### Tuning the lattice parameter a of Sr2ZnMoO6 (Fm-3m) through the pressure

The lattice parameter a of Sr2ZnMoO6 (Fm-3m) is to be brought to 7.807 Å, within 0.006 Å, by choice of the pressure. Runs at several settings are calculated with PET-MAD-S 1.6 in UPET. Only the settings 0, 2.5, 5 and 7.5 GPa can be used for the runs.

At 0 GPa, a value of 7.927 Å is found in the first run.
It is known that pressure usually shortens the lattice parameters. With the current value too high, the search was therefore moved to 2.5 GPa, which gave 7.882 Å.
The linear estimate from the last two runs is about 6.7 GPa. At 7.5 GPa, the closest setting available, 7.803 Å is obtained.
Since the tolerance is satisfied, the search stops at this point, after three runs.